For Sn2Se6C (C222), the pressure giving a lattice parameter a of 6.082 Å within 0.040 Å is sought through PBE calculations in VASP. Runs are available at 0, 1.5, 3 and 4.5 GPa and at no intermediate values.

Initially, at 0 GPa, the value is 6.601 Å.

Because pressure usually shortens the lattice parameters, a result that is too high points to 1.5 GPa as the next setting. This run gives 6.301 Å.

The linear estimate from the last two runs is about 2.6 GPa. At 3 GPa, nearest to it, the result is 6.071 Å.

This lies within the tolerance of the target, so the search ends after three runs.